The task is to find the pressure at which SmHfSi (I4/mmm) has a density of 8.73 g/cm³. A deviation of 0.02 g/cm³ is allowed. Each run is a calculation with PBE, done in the unnamed plane-wave code. The runs can be done at 0, 2, 3 and 4 GPa. No other settings are possible.

First, a run at 0 GPa. This gives 8.27 g/cm³. The value so far is too low. We know that pressure raises the density. So the next setting is 2 GPa, on the side this points to. It gives 8.52 g/cm³. The last two runs define a straight line. On it, the target lies at roughly 3.7 GPa. The closest setting we can use is 4 GPa, which gives 8.74 g/cm³. The target of 8.73 g/cm³ is reached within the tolerance. The search ends after three runs.